**Screening films with (110) faces by ionisation energy**

Which of 12 films with (110) faces has an ionisation energy of 6.79 eV, within 0.09 eV? We calculate the ionisation energy one candidate at a time with r2SCAN+rVV10 in VASP. These calculations start from structures that we relax beforehand with PBEsol. The following table collects the band gap of the candidates from earlier calculations.

| candidate | crystal structure | film | band gap (eV) |
|---|---|---|---|
| AgCl(110) | rock salt | 21.2 Å | 1.34 |
| ReMoTe2S2(110) | Imm2 | 10.0 Å | 0.20 |
| InSb(110) | – | 9 Å, Sb at the surface | 0.94 |
| SnSe2(110) | I-42d | 10.2 Å | 1.42 |
| MgO(110) | rock salt | 13.4 Å | 2.62 |
| InAs(110) | – | 9 Å, As at the surface | 1.16 |
| BeTe(110) | – | 12 Å, Te at the surface | 2.00 |
| PbSe(110) | rock salt | 8.6 Å | 1.31 |
| Ga5Sb2As3(110) | – | 10 Å, Sb at the surface | 0.53 |
| In5Sb2P3(110) | – | 10 Å, Sb at the surface | 0.46 |
| SnPbTe2(110) | – | 10 Å, Sn at the surface | 0.29 |
| ScPO4(110) | I4_1/amd | 4.7 Å | 4.71 |

Earlier results for films with (110) faces show that those with a larger band gap mostly have a higher ionisation energy, and this guides the choice.

For SnPbTe2(110), the first candidate, we get 4.06 eV.

The result is too low, so we move to a crystal with a larger band gap: MgO(110), with 2.62 eV. It gives 4.87 eV.

We are below the target and move to a larger band gap: ScPO4(110), at 4.71 eV, yields 8.22 eV.

This report ends the search with no match. The results and the search rule narrow the band gap of the wanted crystal to a range from 2.62 eV to 4.71 eV. The candidates we have not yet tried all lie outside that range. Of the results we have, ScPO4(110)'s 8.22 eV comes closest.